Finding the share of Mg replaced by Cd that gives MgO (rock salt) a chosen band gap

The target is a band gap of 1.0 eV for MgO (rock salt), within 0.2 eV, and the variable to adjust is the share of Mg replaced by Cd. Each run was a calculation with r2SCAN+rVV10 in VASP 6.6.1. The geometries come from an earlier relaxation with PBEsol. Because the available runs cover just 0, 25, 50 and 75 %, the question can only be answered to the resolution of these settings.

I started at 25 %, which gives 1.8 eV. This is too high, and one run does not show which way to go, so a second run was made at 75 %. It gives 0.4 eV. The last two runs, joined by a straight line, point to about 54 %. At 50 %, the closest setting to that, the value is 1.0 eV. This lies close enough to the target of 1.0 eV, and the search was therefore stopped after three runs.